### Screening crystals of three elements by bulk modulus

The search covers 15 crystals of three elements. The goal is a bulk modulus of 83 GPa within 6 GPa, calculated for each candidate in turn with PET-MAD-S 1.6 in UPET 0.3.1.

The following table shows, for each candidate, the volume per atom that earlier calculations report.

```
candidate,structure,volume per atom (Å³)
Sc3BN4,I4/mmm,10.50
Cd3Hg5S8,P3m1,25.86
YH2F,P4/mmm,19.63
La3ScN,Pm-3m,27.12
Ga3Ir4Si,Im-3m,13.64
MoSi2C3,P3m1,11.12
Zr2SiAs,Pmn2_1,18.52
NbSiC2,P6_3mc,12.25
Pd8Si7Ge,Pm,14.92
TiTaW6,Pmmm,16.22
Zr2SeC,R-3m,16.55
BaInPt,P-6m2,29.91
ZrSi3Ge4,Cm,18.80
Zn5TeS4,R3m,21.25
PdPtSi,Amm2,14.40
```

Earlier results for crystals of three elements show that a larger volume per atom mostly goes with a lower bulk modulus. We use this to choose the next candidate.

The search begins with Zn5TeS4. The calculation yields a bulk modulus of 67 GPa.

The value is too low. Next is YH2F, whose volume per atom of 19.63 Å³ is smaller, and the result is 50 GPa.

The result for YH2F moves away from the target, against the rule of thumb, so the volume per atom is not all that counts. The search continues. To raise the value, you take TiTaW6, with a smaller volume per atom (16.22 Å³), and obtain 206 GPa.

A straight line through the last two results puts the target at a volume per atom of about 18.91 Å³. Of the candidates left, ZrSi3Ge4 comes nearest with 18.80 Å³, and it gives 79 GPa.

That matches the target of 83 GPa, and the search ends after four runs.